# The band gap across crystals that contain chlorine: locating a target value

We search 12 crystals that contain chlorine for one with a band gap of 5.86 eV within 0.20 eV, calculating band gap with PBE+D3 in ABINIT 10.8.3 for one candidate at a time. Structural relaxation was performed with PBE before the property calculations.

Prior values of mean atomic mass for every candidate are given in the table below.

```
candidate,mean atomic mass (u)
LiCl (zinc blende),21.2
Cs2Sr2Br3Cl3 (P-4m2),78.7
LiCl (CsCl type),21.2
LiCl (wurtzite),21.2
Cs2Sn2Br3Cl3 (P-4m2),84.9
Cs2InAgCl6 (Fm-3m),70.1
CsRbInAgCl6 (F-43m),65.4
BaHCl (P4/nmm),57.9
Cs2Ba2Br3Cl3 (P-4m2),88.7
Cs2Pb2Br3Cl3 (P-4m2),102.6
Rb2InAgCl6 (Fm-3m),60.6
CsRbMg2Cl6 (P-6m2),48.0
```

Earlier results for crystals that contain chlorine show that a higher mean atomic mass mostly accompanies a smaller band gap. This trend guides the choice of candidates. For Cs2Sn2Br3Cl3, the first candidate, the calculated band gap is 0.81 eV. The last value lies below the target. Moving to a lower mean atomic mass, LiCl (zinc blende) (21.2 u) is calculated, and 5.95 eV is obtained. LiCl (zinc blende) meets the target with 5.95 eV (target 5.86 eV), after two runs.